We search 12 crystals of space group R3m for one with a band gap of 1.12 eV within 0.10 eV, calculating band gap with HSE06 in VASP for one candidate at a time. Crystal structures were relaxed beforehand with r2SCAN. For guidance, the already known mean atomic mass of the candidates is tabulated below.

```
candidate   mean atomic mass (u)
In2O3                      55.53
Al4InP4N                   36.07
Ti3ZnCdO8                  34.57
SrAsH                      54.52
Al2O3                      20.39
Ga2AsP                     61.34
Mg5Te4S                    66.40
InAuSe2                   117.43
Ga2O3                      37.49
Ga7Sb2As4P                 75.87
Al2GaInP4                  45.30
ZnBeS2                     34.63
```

Previous results for crystals of space group R3m establish a tendency for the band gap to be smaller where the mean atomic mass is higher. The search makes use of this. Starting with Ga2O3, the band gap is 3.72 eV. The next candidate, Ga7Sb2As4P, has a higher mean atomic mass of 75.87 u, chosen because the last result was too high. Its result is 0.44 eV. A linear estimate in mean atomic mass gives about 67.91 u. The best match left is Mg5Te4S (66.40 u), with 2.71 eV. Over three runs, the search yields no match. A mean atomic mass between 66.40 u and 75.87 u is indicated for the sought crystal by the data obtained and by the search rule. Among the untried candidates, none lies within these bounds. Ga7Sb2As4P gives the closest result, 0.44 eV.